Here we're looking for the strain along [0001] under uniaxial stress that gives V3Fe3Sn2 (P-6m2) a volume per atom of 14.884 Å³, within 0.020 Å³. The calculations are done with PET-OMat-S in UPET. The runs are limited to 0, +1.5, +3 and +4.5 %, with nothing in between.

Our first run is at +1.5 %, and it comes out at 14.818 Å³.

We know that stretching a crystal usually gives it more volume. With the current value too low, the sensible next step is +3 %, and that gives 14.936 Å³. So the search ends without a match. The settings +1.5 % and +3 % sit next to each other and bracket 14.884 Å³, yet both miss the tolerance. The best we have is +3 % with 14.936 Å³, and interpolating linearly puts the target at roughly +2.3 %.